We look for a crystal among 12 films with (100) faces whose work function is 4.08 eV, to within 0.06 eV. Candidates are calculated one by one with r2SCAN in the unnamed code.

We already have the mean nearest-neighbour distance of every candidate from earlier calculations. These values are:

| candidate | crystal structure | film | mean nearest-neighbour distance (Å) |
|---|---|---|---|
| LaYMg4Zn4(100) | – | 9 Å, Y at the surface | 2.716 |
| ThAu2Si2(100) | I4/mmm | 6.5 Å | 2.597 |
| RuB2(100) | Pmmn | 18.5 Å | 1.912 |
| ThPt2B2C(100) | I4/mmm | 5.7 Å | 1.909 |
| Al4CoNiRu2(100) | I4/mmm | 10.4 Å | 2.478 |
| Ca2CuCl2O2(100) | I4/mmm | 7.6 Å | 2.277 |
| Ta6Nb(100) | C2/m | 5.1 Å | 2.715 |
| Nb8Sn(100) | I4/mmm | 9.8 Å | 2.735 |
| LaMg2Zn2(100) | – | 9 Å, La at the surface | 2.733 |
| LaMg4ScZn4(100) | – | 9 Å, Sc at the surface | 2.692 |
| ThOsSi3(100) | I4mm | 8.4 Å | 2.499 |
| BaPtSi3(100) | I4mm | 8.8 Å | 2.608 |

In earlier results for films with (100) faces, the work function was mostly smaller when the mean nearest-neighbour distance was larger. The next candidate is chosen with this in mind. First we calculate Al4CoNiRu2(100), which gives 4.84 eV. Since the result exceeds the target, the next choice is Nb8Sn(100), whose mean nearest-neighbour distance of 2.735 Å is larger. It yields 3.82 eV. A straight line through the two latest results meets the target at a mean nearest-neighbour distance of about 2.669 Å, so the next candidate is LaMg4ScZn4(100), at 2.692 Å. It yields 3.61 eV. The rule of thumb fails for LaMg4ScZn4(100), whose result lies further from the target. So the mean nearest-neighbour distance is not the only thing that counts. We continue the search. Since the value falls short of the target, ThOsSi3(100) was taken next because of its smaller mean nearest-neighbour distance of 2.499 Å. The result is 4.11 eV. The search therefore ends with this crystal.